# Searching among crystals of space group I2_12_12_1 for a given mean nearest-neighbour distance

The task is to find, among 9 crystals of space group I2_12_12_1, one whose mean nearest-neighbour distance is 2.399 Å within 0.008 Å. Candidates are calculated one by one with PET-MAD-S 1.6, using UPET. Each candidate's mean atomic mass is known beforehand and appears in the table below.

| candidate | mean atomic mass (u) |
|---|---|
| MgSnAsP | 62 |
| CdSnBiSb | 140 |
| CdSnAsP | 84 |
| BeGeTeC | 55 |
| CdGeAsP | 73 |
| CdPbAsP | 106 |
| ScAlGa2P4 | 42 |
| ZnSnSbAs | 95 |
| SiGe2Sn | 73 |

Previous results for crystals of space group I2_12_12_1 indicate that a higher mean atomic mass mostly comes with a larger mean nearest-neighbour distance. Candidates are chosen with this in mind.

For ZnSnSbAs, the first candidate, the calculation gives 2.564 Å.

The result lies above the target. The next candidate therefore has a lower mean atomic mass, namely CdGeAsP at 73 u, and gives 2.430 Å.

With the last value too high, MgSnAsP is taken next, as its mean atomic mass (62 u) is lower. The calculation yields 2.564 Å.

The result for MgSnAsP moved away from the target, against the rule of thumb, so the mean atomic mass is evidently not all that counts. The search therefore continues. Being too high, the value points to a lower mean atomic mass. Accordingly, ScAlGa2P4 (42 u) is calculated next, giving 2.399 Å.

Here the target of 2.399 Å is met, and the crystal in question has been found after four runs.